The aim here is to find the biaxial strain in the (010) plane at which the in-plane stress of Ti2VMoSi4 (Pmm2) reaches 3.59 GPa, within 0.40 GPa. The calculations use PET-OMAD-S in UPET. The settings available for the runs were -3, -1.5, +1.5 and +3 %, and no others.

At -3 %, the first calculation gives -9.13 GPa. The value so far is too low. Since more stretching needs more tensile stress, the next setting should lie on the side that corrects this, so we try +1.5 %, which gives 2.67 GPa. Still short of the target after a step in the right direction, we move on to +3 % and get 4.53 GPa. Between the neighbouring settings +1.5 % and +3 %, the result passes from one side of 3.59 GPa to the other, yet neither value is within the tolerance. We therefore keep +1.5 %, which gives 2.67 GPa. A straight line through the two results suggests that the target would be met at about +2.2 %.